Finding the biaxial strain in the (0001) plane at which MnTe (NiAs type) reaches a target mean nearest-neighbour distance

For MnTe (NiAs type), the biaxial strain in the (0001) plane is sought at which the mean nearest-neighbour distance comes to 2.758 Å, with a tolerance of 0.001 Å. Each run is a PBEsol calculation in GPAW 26.7.0. Calculations are available only at -1.5, -1, -0.5 and 0 %.

A first calculation at 0 % yields 2.767 Å. It is known that stretching a crystal usually moves its atoms apart. Given a result that is too high, the search continued with -1 %, which gave 2.754 Å. From a linear estimate through the last two points, the target lies at about -0.69 %. The next run therefore uses -0.5 % and gives 2.760 Å. Between -1 % and -0.5 % no further setting is available, and neither of their results lies within the tolerance of the target value. The target, 2.758 Å, would be reached at about -0.67 % on a straight line between them. The closest result is that of -0.5 %, 2.760 Å.